# Screening crystals of three elements for a target volume per atom

Calculations with MACE-MPA-0+D3(BJ) in MACE 0.3.16 are used to identify which of 11 crystals of three elements has a volume per atom of 32.77 Å³, within 0.80 Å³. The candidates are treated one at a time. The mean atomic mass of each candidate is already known and is listed below.

\begin{tabular}{lr}
\hline
candidate & mean atomic mass (u) \\
\hline
ZrHfO4 (P2\_1/c) & 55.62 \\
CsPbCl3 (Pnma) & 89.29 \\
ZnSn3O4 (I4mm) & 60.69 \\
ZrHf3Se8 (P-3m1) & 104.87 \\
BiSbTe3 (C2/m) & 142.71 \\
Al2InP3 (P3m1) & 43.62 \\
Hf3GeO8 (Cm) & 61.34 \\
ZrNiGe (half-Heusler) & 74.18 \\
Bi4Te3S3 (P2/m) & 131.49 \\
Sb8SeS11 (Pm) & 70.29 \\
AlGa4P5 (I-4m2) & 46.07 \\
\hline
\end{tabular}

Among crystals of three elements, a higher mean atomic mass has mostly gone with a larger volume per atom in earlier results, and the search makes use of this. The search begins with ZrHf3Se8, which gives 24.05 Å³. As the value falls short of the target, the next candidate is chosen with a higher mean atomic mass. This is BiSbTe3 (142.71 u), which yields 32.82 Å³. This candidate meets the target of 32.77 Å³: BiSbTe3 gives 32.82 Å³. The search required two runs.